Which of 14 crystals that contain indium reaches a formation energy of -1.1498 eV/atom, within 0.0700 eV/atom? To answer this, the formation energy is computed with SevenNet-0 in SevenNet for one candidate at a time. Each candidate's volume per atom has been calculated before, and the table below summarizes these results.

| candidate | structure | volume per atom (Å³) |
|---|---|---|
| In4SeSO4 | P-6m2 | 15.8 |
| Al3In3Sb2As3P | P31m | 28.0 |
| Ca3In2Sb4 | Pnnm | 31.3 |
| YSc4In2N7 | Cm | 12.4 |
| GaIn3Sb4 | P-43m | 34.9 |
| YSc2InN4 | P4/mmm | 12.8 |
| Sc3InO6 | Cm | 12.7 |
| In2NiCu2Au | P3m1 | 15.7 |
| Hf4Ta2In5 | C2/c | 22.0 |
| MgIn2S4 | spinel | 23.0 |
| InGaZnO4 | R3m | 12.2 |
| In2O3 | Pnma | 12.9 |
| KInPt | half-Heusler | 27.9 |
| ScGaInAs3 | P3m1 | 27.4 |

Since, among crystals that contain indium, the formation energy has mostly been higher where the volume per atom is larger, the workflow takes this into account when choosing the next candidate. Beginning with KInPt, the workflow obtains a formation energy of -0.1466 eV/atom. Since the result lies above the target, a crystal with a smaller volume per atom is taken next: In4SeSO4, at 15.8 Å³, which gives -1.1936 eV/atom. Since the result lies within the tolerance around the target of -1.1498 eV/atom, this crystal is the one sought, and the search is complete.